The goal is a volume per atom of 17.43 Å³ for ZrSi2O6 (C222), within 0.02 Å³, by adjusting the biaxial strain in the (001) plane. The runs below were done with r2SCAN in VASP. Of all the settings one might want, only 0, +1.2, +2.4 and +3.6 % can actually be computed.

A first run at 0 % comes out at 17.07 Å³. The value so far is too low. Since stretching a crystal usually gives it more volume, the next setting to try is +1.2 %, which gives 17.21 Å³. A straight line through the last two runs reaches the target at about +3.1 %. The nearest available setting is +3.6 %, which gives 17.43 Å³. That is within tolerance of the target, so the search stops here.